The task in this entry is to find, among 8 crystals that contain aluminium, one whose minimum direct gap is 1.662 eV within 0.080 eV. Each candidate is calculated separately with HISS in the unnamed code. The structures used here had been relaxed beforehand with r2SCAN, not with the method of the calculations themselves. The table below gives the known mean atomic mass of all candidates.

\begin{tabular}{lrr}
\hline
candidate & structure & mean atomic mass (u) \\
\hline
Al6Sb5P & Pmm2 & 67 \\
LuAl2BiO6 & P4/mmm & 53 \\
Al3GaInAs5 & R3m & 64 \\
Al3GaInSb5 & R3m & 87 \\
Al6SbAs3P2 & P3m1 & 48 \\
Al3GaInP5 & R3m & 42 \\
AlCuS2 & I-42d & 39 \\
Al3GaInN5 & R3m & 34 \\
\hline
\end{tabular}

Earlier results for crystals that contain aluminium show that those with a higher mean atomic mass mostly have a smaller minimum direct gap, and I use this to guide the choice.

Beginning with Al3GaInSb5, I get 1.043 eV. That is too low, so I turn to a crystal with a lower mean atomic mass: Al6Sb5P, whose mean atomic mass is 67 u. It gives 1.559 eV. Drawing a straight line through the two latest results, I expect the target at a mean atomic mass of roughly 63 u. Among those left, Al3GaInAs5, at 64 u, is nearest, and I obtain 1.637 eV. With this result the crystal matches the target, and I stop.